### Screening point defects in crystals that contain selenium for a chosen value of the change in volume per atom

This section seeks, among 16 point defects in crystals that contain selenium, one whose change in volume per atom is 3.079 % within 0.200 %. Each candidate is calculated in turn with r2SCAN+D3(BJ) in VASP. Values of the distance to the site's neighbours, known from earlier calculations, are collected below for all candidates.

| candidate | crystal structure | defect | mean distance to neighbours (Å) |
|---|---|---|---|
| Hf3SeS5 | P3m1 | Ta-doped, cell of 36 atoms | 2.544 |
| TiSnSe2S2 | P3m1 | Sb-doped, cell of 24 atoms | 2.637 |
| Mo4Se5S3 | Cm | 10% P | 2.395 |
| Se | P3_221 | 5.56% P | 2.273 |
| GaIn3Se2S2 | Pm | 25% Br | 2.856 |
| GaSe | P-6m2 | Sn-doped, cell of 32 atoms | 2.671 |
| ZrHf3Se8 | P2/m | As-doped, cell of 24 atoms | 2.642 |
| HfTiTe2Se2 | Pm | Sb-doped, cell of 24 atoms | 2.855 |
| HfSnSe2S2 | P3m1 | I-doped, cell of 24 atoms | 2.952 |
| ZrPtSe2S2 | P3m1 | Br-doped, cell of 24 atoms | 2.795 |
| Pt5Te2Se8 | P3m1 | Sb-doped, cell of 45 atoms | 2.641 |
| GeSnSe4 | P2/m | P-doped, cell of 24 atoms | 2.492 |
| Pt2TeSe3 | P3m1 | 8.33% I | 2.743 |
| Mo2TeSe3 | P3m1 | 12.5% Ta | 2.567 |
| WMoTe2SeS | Cm | Ta-doped, cell of 24 atoms | 2.646 |
| TaWSeS3 | P3m1 | 8.33% P | 2.444 |

The choice of the next candidate draws on earlier results for point defects in crystals that contain selenium: there, a larger distance to the site's neighbours mostly accompanies a larger change in volume per atom.

1. With Br-doped ZrPtSe2S2 as the first candidate, the result is 1.311 %.
2. With the value too low, GaIn3Se2S2 with 25% Br follows, having a larger distance to the site's neighbours of 2.856 Å. It gives 0.832 %.
3. Against the rule of thumb, GaIn3Se2S2 with 25% Br lands further from the target, which shows that distance to the site's neighbours alone does not decide the outcome. The search goes on. Next comes I-doped HfSnSe2S2, chosen for its larger distance to the site's neighbours of 2.952 Å because the last result was too low, and it yields 2.996 %.

Here the tolerance is met, and this crystal is the one that was looked for.